Which of 13 crystals of space group P4/mmm has a density of states near the Fermi level of 1.014 states/eV per atom, within 0.030 states/eV per atom? I calculated the density of states near the Fermi level with PBE in GPAW 26.7.0, one candidate at a time. All calculations start from structures that I relaxed earlier with r2SCAN. The known mean atomic mass of the candidates is as follows.

```
candidate	mean atomic mass (u)
CdHgS2	94.3
InSb	118.3
WMoO6	47.0
TaRu	141.0
Hg4Te2SeS	146.1
Ba2TiNbO6	51.1
LuAl2InAs4	80.4
ScAl2GaP4	36.6
ScAl2GaAs4	58.5
HfW	181.2
TaNbC2	74.5
ScAl2GaSb4	82.0
HgCdSe2	117.7
```

For crystals of space group P4/mmm, earlier results indicate that a higher mean atomic mass mostly goes with a higher density of states near the Fermi level, and I chose the candidates with this in mind.

My first calculation was for HgCdSe2. The result is 0.341 states/eV per atom. Since the result is too low, the next candidate has a higher mean atomic mass. I chose HfW (181.2 u), which gives 1.018 states/eV per atom. This is the crystal sought, with a value that matches 1.014 states/eV per atom within the tolerance.